Search over strain along [110] under uniaxial stress for a chosen mean nearest-neighbour distance of MgHg4S5 (I-4)

For MgHg4S5 (I-4), the strain along [110] under uniaxial stress that gives a mean nearest-neighbour distance of 2.5095 Å, within 0.0005 Å, is sought with r2SCAN calculations in VASP. Runs can be made at -3, -1.5, 0, +1.5 and +3 % and at no other settings.

The first run, at 0 %, gives 2.5069 Å.

It is known that stretching a crystal usually moves its atoms apart. With the current value too low, the next setting is +1.5 %, giving 2.5092 Å.

That is close enough to 2.5095 Å, within tolerance, so no further run is made.